**Adjusting the pressure to set the volume per atom of Al3AsP2 (P3m1)**

Calculations with optB88-vdW in CP2K were made to find at which pressure the volume per atom of Al3AsP2 (P3m1) would come to 21.047 Å³, with a tolerance of 0.050 Å³. Only the settings 0, 1, 2 and 4 GPa were open to calculation.

The first run, at 4 GPa, gave 20.603 Å³. The current result was too low. As pressure lowers the volume per atom, the setting was moved to 2 GPa, where the value came out at 21.068 Å³. The result was therefore close enough to the target of 21.047 Å³, and no further runs were made.